At which biaxial strain in the (001) plane does CoSi2 (fluorite) reach an in-plane stress of -6.979 GPa, within 0.700 GPa? PBEsol calculations in GPAW answer this. The available settings are -3, -1.5, +1.5 and +3 %, and no others.

First, at +1.5 %, the result is 3.415 GPa. Value too high. Since more stretching needs more tensile stress, next: -1.5 %, giving -3.374 GPa.

A linear estimate puts the target at about -3.1 %, so -3 % is next and gives -6.716 GPa. The result is close enough to -6.979 GPa, so the search is complete after three runs.